The task is to find the biaxial strain in the (0001) plane that gives MnBe3Au3Hg (R3) a density of 12.567 g/cm³, to within 0.030 g/cm³. The runs use PET-OMat-S in UPET. Calculations are available only at the following settings: -1.5, 0, +1.5 and +3 %.

Starting at 0 %, the run gives 12.383 g/cm³. The value so far is too low. Since stretching a crystal usually lowers its density, the next run moves to -1.5 %, which gives 12.554 g/cm³. The result is close enough to the target of 12.567 g/cm³, and the search stops here.